Identifying a crystal with a prescribed density of states near the Fermi level among crystals that contain tantalum

The question considered here is which of 12 crystals that contain tantalum reaches a density of states near the Fermi level of 0.564 states/eV per atom to within 0.020 states/eV per atom. Calculations in SIESTA 5.4.2 with PBE address it, candidate by candidate. Previous calculations have established the volume per atom of each candidate. The table below presents these values.

```
candidate	structure	volume per atom (Å³)
TaWC	P3m1	13.304
TaWMo2	F-43m	16.447
Sr2TiTaO6	P4/mmm	12.893
Ta5NbPtIr	Pmm2	17.312
Ta3Mo3N4	P4mm	11.795
Ti2TaVSi4	Pmm2	14.703
TiTaAlRh	P4mm	16.087
Ta2Nb	P-3m1	18.239
TaVN	P4/nmm	11.788
Ta2SiC	Pmm2	14.555
Hf2TaVSi4	Pmmm	16.088
TaNiSi	half-Heusler	15.236
```

In selecting candidates, use is made of the observation, based on earlier results for crystals that contain tantalum, that a larger volume per atom is mostly associated with a higher density of states near the Fermi level.

Starting with TaVN, the calculated density of states near the Fermi level is 0.488 states/eV per atom. The result is below the target, which points to a crystal with a larger volume per atom. For Ta3Mo3N4, with a volume per atom of 11.795 Å³, the value obtained is 0.337 states/eV per atom. The result for Ta3Mo3N4 moved away from the target, contrary to the rule of thumb, which shows that the volume per atom is not the only factor. Since the result falls short of the target, the next candidate is chosen with a larger volume per atom. This is TaWC, with a volume per atom of 13.304 Å³, and its calculation yields 0.335 states/eV per atom. Against the expected tendency, TaWC takes the value further from the target. Evidently, the volume per atom does not determine the outcome on its own. To raise the result, a candidate with a larger volume per atom is selected, namely TaNiSi (15.236 Å³). It yields 0.749 states/eV per atom. A straight line through the last two results places the target at a volume per atom of about 14.373 Å³. Of the remaining candidates, Ta2SiC comes nearest, with 14.555 Å³, and it gives 0.564 states/eV per atom. The deviation from the target lies within the tolerance. This crystal is accordingly the one sought, found after five runs.